For TiO2 (P4_2/mnm), the shear strain between [110] and [001] is sought at which the effective hole mass equals 3.124 mₑ, with a tolerance of 0.010 mₑ. The values are obtained from calculations with vdW-DF in SIESTA. Calculations can be performed only at the following settings: 0, +1.8, +3.6 and +5.4 %.

An initial calculation at 0 % yields 3.094 mₑ.
At the limit of the range the value obtained was lower than required. The search therefore moves inward to +1.8 %, for which the calculation gives 3.129 mₑ.
This value lies within the tolerance, and the search concludes.
An interpolation between the runs indicates that exactly 3.124 mₑ corresponds to about +1.54 %.